This section seeks, among 12 crystals that contain iron, a crystal whose density equals 3.9 g/cm³ to within 0.2 g/cm³, with each candidate calculated in turn using PBEsol as implemented in VASP.

The search can draw on the mean atomic mass, known for every candidate and set out in the table below.

```
candidate,mean atomic mass (u)
FeHS2 (Cmcm),30.24
CrFeP2 (P-3m1),42.45
FeGe2 (I4/mcm),67.03
Mn2FeTe3 (R-3c),91.42
Fe5Co4Ni (R-3m),57.36
FeIr (R-3m),124.03
FeCuTeSe (R3m),81.49
CaHfFe2O6 (R32),42.63
V2FeRu (P4/mmm),64.70
Fe2CoNi5 (Pmmm),58.01
FeCo3 (P-6m2),58.16
LiFeSbO4 (Pnma),35.51
```

The choice of candidates is guided by earlier results for crystals that contain iron, in which the density is mostly higher where the mean atomic mass is higher. Starting with Fe5Co4Ni, the calculation gives a density of 8.7 g/cm³. The result is too high, so a candidate with a lower mean atomic mass is needed, and FeHS2, at 30.24 u, gives 3.8 g/cm³. It follows that this is the crystal being looked for, found after two runs.